# Locating a wanted mean nearest-neighbour distance among crystals of space group I-42d

Which of the 10 crystals of space group I-42d reaches a mean nearest-neighbour distance of 2.310 Å, within 0.010 Å, follows from calculations with PBEsol in SIESTA 5.4.2, run for one candidate at a time.

The following table lists the mean atomic mass of each candidate, which is already known.

| candidate | mean atomic mass (u) |
|---|---|
| GeSe2 | 76.9 |
| MgSiN2 | 20.1 |
| ZrSe2 | 83.1 |
| SnS2 | 60.9 |
| Ga2GeSe | 72.8 |
| SnPb3 | 185.1 |
| CdSiAs2 | 72.6 |
| CuInS2 | 60.6 |
| InAgSe2 | 95.2 |
| LiAlS2 | 24.5 |

In earlier results for crystals of space group I-42d, the mean nearest-neighbour distance is mostly larger when the mean atomic mass is higher. The candidates are chosen with this in mind. Starting with CdSiAs2, the search obtains 2.438 Å. The value is too high, so CuInS2, with a lower mean atomic mass of 60.6 u, comes next and gives 2.349 Å. That is too high, so the next candidate has a lower mean atomic mass: LiAlS2, with a mean atomic mass of 24.5 u. It gives 2.313 Å. This matches the target of 2.310 Å, and the search ends after three runs.